Finding the biaxial strain in the (001) plane that gives Sr2TiRuO6 (P4/mmm) the wanted volume per atom

Our question is this: which biaxial strain in the (001) plane brings the volume per atom of Sr2TiRuO6 (P4/mmm) to 12.519 Å³, to within 0.030 Å³? To find out, we run calculations with PET-OMat-S in UPET. For this question, the runs are limited to -1.2, 0, +1.2 and +2.4 %. Other settings cannot be computed here.

The calculation at 0 % comes first and gives 12.332 Å³. So far the value is too low. Here some physics helps: stretching a crystal usually gives it more volume. Following that, we try +1.2 % and get 12.535 Å³. This result is within the tolerance, and we are done after two runs.